One at a time, 10 single layers are calculated with PW91 in VASP until one has a work function of 5.648 eV, within 0.050 eV.

The table lists the mean nearest-neighbour distance of each candidate from earlier calculations.

```
candidate,mean nearest-neighbour distance (Å)
TiSnSe4,2.6160
HfSnSe4,2.7042
TiTe2,2.7821
VTe2,2.7045
HfTe2,2.8997
ReTe2,2.7109
Ge2P2Te,2.4498
NbMoS4,2.4346
CrTe2,2.7004
NbTe2,2.8162
```

The choice is guided by earlier results for single layers: where the mean nearest-neighbour distance is larger, values of work function are mostly lower. For NbTe2, the first candidate, the work function is 4.684 eV. Too low. Moving to a smaller mean nearest-neighbour distance, the next candidate is TiSnSe4 (2.6160 Å), which yields 5.881 eV. The last two results, joined by a straight line, suggest a mean nearest-neighbour distance of about 2.6550 Å. Among the rest, CrTe2 (2.7004 Å) is nearest. It gives 5.180 eV. Of all three runs, the one closest to the goal was that of TiSnSe4, at 5.881 eV. By the results so far and the guiding rule, the crystal sought should have a mean nearest-neighbour distance between 2.6160 Å and 2.7004 Å, yet no candidate still untried lies there, and the search ends.